### Searching films with (100) faces for a chosen ionisation energy

The question is which of 13 films with (100) faces has an ionisation energy of 5.353 eV, within 0.090 eV. We calculate the ionisation energy with PBEsol+D3 in SIESTA, one candidate at a time. One thing to keep in mind: the structures were relaxed beforehand with a different method, PBEsol.

The table below lists the band gap for every candidate, taken from earlier calculations.

| candidate | crystal structure | film | band gap (eV) |
|---|---|---|---|
| MgZn4S5(100) | I-4 | 4.3 Å | 2.3 |
| ZnCd2SeS2(100) | I-4m2 | 4.1 Å | 2.3 |
| MgSiN2(100) | Pna2_1 | 5.3 Å | 2.5 |
| Ga2AsP(100) | P-4m2 | 17.7 Å | 0.9 |
| GaInO3(100) | C2/m | 12.7 Å | 1.7 |
| AlGaInSb3(100) | Imm2 | 8.9 Å | 0.7 |
| Mg2HgTe2Se(100) | Imm2 | 9.0 Å | 1.7 |
| NaLiAl2Se4(100) | C222_1 | 9.1 Å | 1.2 |
| AlB2N3(100) | I-4m2 | 8.1 Å | 1.5 |
| Na2MgCl4(100) | Pbam | 6.9 Å | 4.3 |
| Si2GeN4(100) | P2_1/m | 13.5 Å | 1.3 |
| CuBiS2(100) | Pnma | 15.4 Å | 0.3 |
| Cd5Te3Se2(100) | I-4m2 | 6.7 Å | 1.4 |

So for films with (100) faces, the earlier results suggest a rule: when the band gap is larger, the ionisation energy is mostly higher too. We use that to pick candidates.

We start with NaLiAl2Se4(100), and its ionisation energy comes out at 4.685 eV.

We're under the target, so the next candidate should have a larger band gap. GaInO3(100) has 1.7 eV, and it comes out at 6.689 eV.

Using a straight line through the two latest results, we'd want a band gap of about 1.4 eV. Among those left, Cd5Te3Se2(100) is nearest at 1.4 eV, and its result is 5.314 eV.

So this crystal is the match, and the search ends after three runs.